Calculations with PET-OMat-S in UPET 0.3.1 are used to identify which of 12 crystals that contain manganese reaches a maximum zone-centre phonon frequency without LO shift of 2959.95 cm⁻¹, within 20.00 cm⁻¹, by taking the candidates one at a time.

For each candidate, the mean atomic mass is known in advance, as shown in the following table.

| candidate | structure | mean atomic mass (u) |
|---|---|---|
| Sr2MnCrO6 | P4/mmm | 37.8 |
| MnAlNiSn | F-43m | 64.8 |
| MnS | rock salt | 43.5 |
| MnPt7 | Cmmm | 177.6 |
| MnFe2Co3Ni2 | Pmmm | 57.6 |
| TiMn2MoO6 | R3 | 35.0 |
| Mn3ZnTe4 | P-3m1 | 92.6 |
| MnFe2Co7 | P3m1 | 57.9 |
| MnFeH2O4 | Pmc2_1 | 22.1 |
| MnZn3Cd2O6 | P3m1 | 47.7 |
| MnPtSb | half-Heusler | 123.9 |
| MnFe2Co | Pmmm | 56.4 |

Since earlier results for crystals that contain manganese show that a higher mean atomic mass mostly goes with a lower maximum zone-centre phonon frequency without LO shift, the mean atomic mass of each candidate serves as a guide in choosing which one to try. We start with Sr2MnCrO6, for which the calculation gives 523.68 cm⁻¹. Being below the target, the result points toward a lower mean atomic mass, so we calculate MnFeH2O4 (22.1 u) and find 2955.55 cm⁻¹. This crystal is therefore the one the search was looking for.